Let's find which strain along [11-20] under uniaxial stress brings the uniaxial stress of Al7Co4Cu3 (P3m1) to 1.04 GPa, within 0.20 GPa. The calculations use MACE-MPA-0 in MACE. We can only run the calculation at a fixed set of settings, namely -1.6, -0.8, +0.8 and +1.6 %.

At +1.6 %, the first calculation comes out at 1.68 GPa. The current value is too high. It is known that more stretching needs more tensile stress. Following that, the next setting is −0.8 %, with a result of −1.01 GPa. If we draw a straight line through the last two runs, it reaches the target at about +1.03 %. The nearest setting we can use is +0.8 %, and that gives 0.90 GPa. This is close enough to the target of 1.04 GPa, and we can stop.

The table below gathers the runs we just walked through, listed in the order they were done.

```json
[
  {"strain (%)": 1.6, "uniaxial stress (GPa)": 1.68},
  {"strain (%)": -0.8, "uniaxial stress (GPa)": -1.01},
  {"strain (%)": 0.8, "uniaxial stress (GPa)": 0.90}
]
```